This search looked for the biaxial strain in the (0001) plane at which WMoTe4 (P-3m1) had a minimum direct gap of 0.938 eV, within 0.010 eV. All runs used LDA in PySCF. The geometries came from an earlier relaxation with rev-vdW-DF2. Calculations were possible only at -1.5, -0.75, 0, +0.75 and +1.5 %, so the search was restricted to these settings.

The first run, at 0 %, gave 0.879 eV.

This came out too low, but one run alone did not show the direction, so a second run followed at −1.5 %, giving 1.008 eV.

The last two runs, joined by a straight line, pointed to about −0.69 %. The next run was therefore made at −0.75 %, the nearest available setting, and gave 0.942 eV.

The value fell within the tolerance around the target of 0.938 eV, which ended the search.